## Which of the crystals of space group P4/mmm that contain nickel has the density of states near the Fermi level we are after?

We have 12 crystals of space group P4/mmm that contain nickel and want one whose density of states near the Fermi level is 1.37 states/eV per atom, give or take 0.05 states/eV per atom. The density of states near the Fermi level is calculated with SIESTA 5.4.2 at the LDA level, one crystal at a time. The crystal structures used here had already been relaxed with PBE, which is a different method.

We can make use of the mean atomic mass, which is known for every candidate and given in this table.

```json
[
  {"candidate": "Ti2Nb2Co5Ni", "mean atomic mass (u)": 63},
  {"candidate": "FeNi", "mean atomic mass (u)": 57},
  {"candidate": "Zn2AlNi3", "mean atomic mass (u)": 56},
  {"candidate": "Ni4CuAgSn2", "mean atomic mass (u)": 80},
  {"candidate": "NiPd", "mean atomic mass (u)": 83},
  {"candidate": "MnFeNi6", "mean atomic mass (u)": 58},
  {"candidate": "Al3NiAg2", "mean atomic mass (u)": 59},
  {"candidate": "Al4NiCu", "mean atomic mass (u)": 38},
  {"candidate": "MnNi6Pt", "mean atomic mass (u)": 75},
  {"candidate": "FeNiPt2", "mean atomic mass (u)": 126},
  {"candidate": "MnNiO2", "mean atomic mass (u)": 36},
  {"candidate": "MnFeNi2", "mean atomic mass (u)": 57}
]
```

For crystals of space group P4/mmm that contain nickel, earlier results suggest that the density of states near the Fermi level is mostly higher where the mean atomic mass is higher. This is our guide in choosing the next candidate.

1. We begin with MnNi6Pt, which gives a density of states near the Fermi level of 1.64 states/eV per atom.
2. Since the value is too high, we look for a lower mean atomic mass. Ti2Nb2Co5Ni has 63 u, and its result is 1.37 states/eV per atom.

That falls within the tolerance, so the search among the crystals is complete.